Tuning the mean nearest-neighbour distance of Sc3GaO6 (R3) by biaxial strain in the (0001) plane

This section determines, by PBEsol calculations in Quantum ESPRESSO 7.5, the biaxial strain in the (0001) plane for which the mean nearest-neighbour distance of Sc3GaO6 (R3) is 1.9854 Å, within 0.0020 Å. Results may be obtained at -2, -1, 0, +1 and +2 %, but not at intermediate or other settings.

At 0 %, the first run yields 2.0064 Å.

At this stage the result was too high. It is known that stretching a crystal usually moves its atoms apart. Accordingly, the search moved to -2 %, where the calculated value was 1.9868 Å. This result lies within the tolerance, and the search ended.